Which of 10 crystals of space group R-3m that contain nitrogen has a density of 5.682 g/cm³, within 0.080 g/cm³? We calculated the density with PBEsol in VASP 6.6.1, one candidate at a time. Below, each candidate is listed together with its known mean atomic mass.

```
candidate  mean atomic mass (u)
Sc3Ga2N5                   34.4
In2PN                      68.7
Zr5C2N3                    52.2
Y2GaIn2N5                  54.7
YSc2GaN4                   38.1
Sc4VN5                     30.1
AlMoN2                     37.7
Au2IN3                     93.8
ZrCoN2                     44.5
LaZrN2                     64.5
```

The choice of candidates was guided by earlier results for crystals of space group R-3m that contain nitrogen, in which a higher mean atomic mass mostly goes with a higher density.

The calculation for Au2IN3, taken first, gives 9.468 g/cm³.

To lower the result, we selected a crystal with a lower mean atomic mass: ZrCoN2, at 44.5 u. Its calculation yields 7.571 g/cm³.

With the value above the target, the search moved to Sc4VN5, a crystal with a lower mean atomic mass (30.1 u), which gives 4.754 g/cm³.

A straight line through the two most recent results meets the target at a mean atomic mass near 34.8 u. The nearest remaining candidate, Sc3Ga2N5 with 34.4 u, gives 5.450 g/cm³.

Linear estimation from the two most recent results points to a mean atomic mass of about 35.8 u. Among the remaining crystals, AlMoN2, with 37.7 u, is closest and gave 6.969 g/cm³.

The search concluded without a match. On the basis of the results obtained and the rule that guided the selection, the desired crystal should have a mean atomic mass between 34.4 u and 37.7 u, but none of the untried candidates falls within this interval. The closest result was that of Sc3Ga2N5, at 5.450 g/cm³.